At which share of Al replaced by In does the lattice parameter b of Al3Ni (R-3m) reach 3.3224 Å, within 0.0200 Å? I answer this with vdW-DF-cx calculations in SIESTA. I can give results for 0, 33.3, 50, 83.3 and 100 % only, since these are the settings at which runs are possible.

The run at 50 % comes first and gives 3.1083 Å. Too low so far. Since a single run does not fix the direction, I run at 83.3 % as well and get 3.2602 Å. The last two runs, joined by a straight line, point to about 97 %. I take 100 % as the nearest setting and obtain 3.3332 Å. This falls within the tolerance, so I ended the search.